## Searching among crystals that contain niobium for a prescribed maximum zone-centre phonon frequency without LO shift

This search targets a maximum zone-centre phonon frequency without LO shift of 889.8 cm⁻¹, within 20.0 cm⁻¹, among 11 crystals that contain niobium. Each candidate is calculated separately with MACE-MPA-0 in MACE 0.3.16.

For each candidate, the mean nearest-neighbour distance is known from earlier calculations and is listed below.

| candidate | mean nearest-neighbour distance (Å) |
|---|---|
| NbWSiC (R3m) | 2.277 |
| Nb2WCN2 (P3m1) | 2.198 |
| NbAu (P4/mmm) | 2.838 |
| NbMo7N8 (P3m1) | 2.174 |
| ZrNbSi (P3m1) | 2.565 |
| Ca2LaNbO6 (P4/mmm) | 2.250 |
| Zr2NbCN2 (I4mm) | 2.230 |
| Ta2Nb4C3 (Cm) | 2.191 |
| Nb2SnO6 (R3) | 1.971 |
| NbVC (P4/nmm) | 2.072 |
| TiNbSe4 (Cmmm) | 2.529 |

The choice of the next candidate follows a trend seen in earlier results for crystals that contain niobium: a larger mean nearest-neighbour distance mostly accompanies a lower maximum zone-centre phonon frequency without LO shift. The search begins with Ca2LaNbO6. Its calculated maximum zone-centre phonon frequency without LO shift is 733.4 cm⁻¹. To raise the result, the search moves to a smaller mean nearest-neighbour distance with NbVC (2.072 Å), which gives 604.1 cm⁻¹. Against expectation, the value for NbVC moved away from the target, showing that mean nearest-neighbour distance is not all that counts. To raise the result, the search moves to a smaller mean nearest-neighbour distance with Nb2SnO6 (1.971 Å), which gives 888.9 cm⁻¹. The search concludes with this crystal, which matches the target.